We're searching for the biaxial strain in the (010) plane that gives TiVN2 (Pmm2) a density of 5.75 g/cm³, plus or minus 0.01 g/cm³, by running PBEsol in SIESTA 5.4.2 at several settings. The set of possible runs is limited to -1, 0, +1 and +2 %.

So first we try 0 %. That gives 5.84 g/cm³.
The value so far is too high. We know that stretching a crystal usually lowers its density, so the next setting should lie on the side that corrects this. That points to +2 %, which gives 5.67 g/cm³.
A linear estimate from the last two points puts the target near +1.1 %. So we go to +1 %, the closest available setting, and get 5.76 g/cm³.
That is within the tolerance, so the search ends here, after three runs.